The aim is to find which of 10 crystals that contain cadmium has a formation energy of −1.06 eV/atom, within 0.05 eV/atom. The formation energy is calculated with r2SCAN in the unnamed plane-wave code, one candidate at a time.

Previous calculations supply the mean nearest-neighbour distance of all candidates, as shown in the table below.

| candidate | structure | mean nearest-neighbour distance (Å) |
|---|---|---|
| Ga2CdS4 | I-4 | 2.32 |
| In2CdAg5 | I4/mmm | 2.96 |
| CdO | wurtzite | 2.19 |
| Sr2CdPt | R3m | 3.01 |
| CdSe | zinc blende | 2.66 |
| ZnCdO2 | R3m | 2.02 |
| CdAg2SnSe4 | I-42m | 2.60 |
| Cd2TeSe | I-42d | 2.71 |
| CdGeAs2 | I-42d | 2.50 |
| SrCdPF | P4/nmm | 2.59 |

Among crystals that contain cadmium, a larger mean nearest-neighbour distance has mostly gone together with a higher formation energy in earlier results, and the search uses this as a guide.

1. For CdAg2SnSe4, the first candidate, the result is −0.41 eV/atom.
2. The result lies above the target, so the next choice is CdO, with a smaller mean nearest-neighbour distance of 2.19 Å. This gives −1.18 eV/atom.
3. A straight line through the last two results puts the target at a mean nearest-neighbour distance of about 2.25 Å. Of the candidates left, Ga2CdS4 (2.32 Å) comes nearest, and it gave −0.87 eV/atom.

After three runs, the search ends without a match. The results so far, taken together with the rule that guided the search, indicate that the wanted crystal should have a mean nearest-neighbour distance between 2.19 Å and 2.32 Å. None of the untried candidates falls in that range, however. The closest result was that of CdO, at −1.18 eV/atom.